Task: among 12 crystals that contain magnesium, find one with a density of 4.33 g/cm³, within 0.10 g/cm³. Each candidate is calculated in turn with r2SCAN in VASP 6.6.1.

The candidates and their known mean atomic mass are listed here.

```
candidate,structure,mean atomic mass (u)
MgZnCdTe3,P3m1,97.5
Mg2Bi,I4/mmm,85.9
LaMg,CsCl type,81.6
MgO,Pm-3n,20.2
CaMgSe2,P4/mmm,55.6
Mg2Pd,antifluorite,51.7
Sr2MgReO6,I4/m,48.2
CaMgHN,I4_1md,19.8
KMgSb,P4/nmm,61.7
Mg3AlSi8,R-3m,27.0
MgZrN2,R-3m,35.9
Mg2SiPbP4,I-4,51.0
```

For crystals that contain magnesium, those with a higher mean atomic mass mostly have a higher density. This guides the choice. We begin with Mg2SiPbP4 and get 3.60 g/cm³. Too low. Next is KMgSb, whose mean atomic mass is higher (61.7 u). The result is 3.21 g/cm³. The rule of thumb did not hold for KMgSb. Its result moved away from the target. The mean atomic mass is not all that counts. The search goes on. As the value falls short of the target, the next candidate is chosen with a higher mean atomic mass. This is LaMg (81.6 u), which yields 4.30 g/cm³. So this is the crystal we wanted. It meets 4.33 g/cm³.